## Identification among films with (10-10) faces of a crystal with a given ionisation energy

The question addressed here is which of 11 films with (10-10) faces reaches an ionisation energy of 5.608 eV, with a tolerance of 0.080 eV. It is answered by calculating the ionisation energy with HSEsol in VASP 6.6.1, candidate by candidate. Relaxation of the crystal structures had been carried out beforehand with PBE. Earlier calculations provide the band gap for every candidate, as given in the following table.

```
candidate,crystal structure,film,band gap (eV)
CaMgS2(10-10),R-3m,4.5 Å,3.1
Sc2AlN3(10-10),P-3m1,13.4 Å,1.8
Zn3Se2S(10-10),P6_3mc,3.4 Å,3.3
MgTe(10-10),NiAs type,11.0 Å,2.1
YAl2N3(10-10),P-3m1,13.4 Å,1.1
Zn2SeS(10-10),P6_3mc,10.3 Å,2.3
Sc2GaN3(10-10),P-3m1,10.9 Å,2.0
Sn2PbS3(10-10),P-3m1,14.5 Å,1.2
ZnTe(10-10),wurtzite,11.3 Å,2.4
ZnS(10-10),P6_3mc,16.7 Å,2.9
CuCl(10-10),wurtzite,13.2 Å,2.6
```

Previous results for films with (10-10) faces suggest that the ionisation energy is mostly higher when the band gap is larger, and the candidates are chosen accordingly.

For the first candidate, Sc2AlN3(10-10), the calculation yields 4.547 eV.

Too low. The search turns to CuCl(10-10), whose band gap of 2.6 eV is larger, and finds 6.687 eV.

A straight line through the last two results puts the target at a band gap of about 2.2 eV. Among the remaining candidates, Zn2SeS(10-10) comes nearest, with 2.3 eV, and it gives 6.274 eV.

Linear estimation from the two latest results points to a band gap near 1.8 eV. The remaining candidate closest to this is Sc2GaN3(10-10) (2.0 eV), for which the result is 4.991 eV.

From the last two results, a linear estimate suggests a band gap of about 2.1 eV. The nearest candidate still available is MgTe(10-10), with a band gap of 2.1 eV. It returns 6.196 eV.

After five runs, the search is closed without a result. The rule used to select candidates, taken together with the values already computed, places the required band gap between 2.0 eV and 2.1 eV. No untried candidate lies in this range. Of the crystals examined, MgTe(10-10) came nearest, with 6.196 eV.